The study searches 12 crystals of space group P-3m1 for one with a volume per atom of 13.866 Å³, within 0.400 Å³. We compute the volume per atom for one candidate after another, using rev-vdW-DF2 in VASP. The following table lists the mean atomic mass, known beforehand for every candidate.

```
candidate  mean atomic mass (u)
Cd3H4O5                    35.1
WMoO4                      57.3
ZrTaSe4                    98.0
Mg3H4O5                    13.1
VSnSe2S2                   65.3
ReMoS4                     68.4
TiPtSe2S2                  77.5
Co2PtSi6                   53.5
Si3H                       21.3
Mn2Ge2O5                   37.2
In2CdSnO6                  55.7
NbSiC2                     36.3
```

Earlier work on crystals of space group P-3m1 shows the volume per atom mostly rising together with the mean atomic mass, so candidates with a higher mean atomic mass are expected to have a larger volume per atom.

The first candidate is NbSiC2, and its volume per atom comes out as 11.774 Å³.

The value falls short, so we move to Co2PtSi6, with a higher mean atomic mass of 53.5 u. It returns 13.849 Å³.

The search therefore ends with this crystal after two runs.